ZnS (R3m): finding the strain along [0001] under uniaxial stress that gives the wanted volume per atom

The task: find the strain along [0001] under uniaxial stress at which ZnS (R3m) has a volume per atom of 20.133 Å³, within 0.020 Å³. We use PET-OMat-S in UPET for each run. Only a fixed set of settings can be run: -1.5, -0.75, 0, +0.75 and +1.5 %.

We start at 0 %. The result is 20.223 Å³. The last value was too high. Since stretching a crystal usually gives it more volume, the right move is toward -0.75 %. The result there is 20.142 Å³. That is within the tolerance, so the search stops here.